The goal is to find the pressure that gives Ba2TaBiO6 (R-3) a maximum zone-centre phonon frequency without LO shift of 787.9 cm⁻¹, within 5.0 cm⁻¹. Calculations with PBEsol in the unnamed code are used for this. We were limited to runs at 0, 5, 10, 15 and 20 GPa.

The first run, at 0 GPa, gives 760.9 cm⁻¹.
The first result, taken at the outermost setting, was under the target. The search can only move one way from there, so 10 GPa followed, giving 815.9 cm⁻¹.
I drew a straight line through the last two results. It meets the target at about 4.9 GPa. The nearest setting is 5 GPa, which gives 790.1 cm⁻¹.
This result is within the tolerance of the target. The search ends here.